## Strain along [001] under uniaxial stress needed for a target mean nearest-neighbour distance in Ca (I4/mmm)

Goal: find the strain along [001] under uniaxial stress at which Ca (I4/mmm) has a mean nearest-neighbour distance of 3.8081 Å, within 0.0010 Å. We use MEAM calculations in LAMMPS. The data set covers -2, -1, +1 and +2 % and no other settings.

First run: at −1 %, 3.8158 Å.

The value so far is too high. Since stretching a crystal usually moves its atoms apart, the next run uses −2 %. It gives 3.8087 Å.

This is close enough to 3.8081 Å. The search is complete.